Among 11 crystals that contain aluminium, a crystal with a band gap of 1.5 eV, within 0.2 eV, was sought. Candidates were calculated one after another with revPBE in FLEUR. The crystal structures had been relaxed beforehand with PBEsol. The mean atomic mass was already known for every candidate, as listed below.

| candidate | structure | mean atomic mass (u) |
|---|---|---|
| InAlN2 | P4/mmm | 42.5 |
| ScAlO3 | R3c | 24.0 |
| Y6ScAlN8 | C2/m | 44.8 |
| Ti3Ta3Al2 | R32 | 92.6 |
| ScAl2InO6 | R3 | 31.0 |
| YAlO3 | R-3c | 32.8 |
| AlBN2 | R-3m | 16.5 |
| AlRh | CsCl type | 64.9 |
| HfAlTlBi2 | P-4m2 | 165.6 |
| AlN | wurtzite | 20.5 |
| Al2Ga2AsP3 | Amm2 | 45.2 |

Among crystals that contain aluminium, a higher mean atomic mass had mostly gone with a smaller band gap in earlier results, and the candidates were chosen accordingly.

The first candidate was AlBN2, with a band gap of 2.7 eV. A result that high called for a higher mean atomic mass. The next candidate, InAlN2, with a mean atomic mass of 42.5 u, gave 1.4 eV. This crystal met the tolerance, and the search stopped after two runs.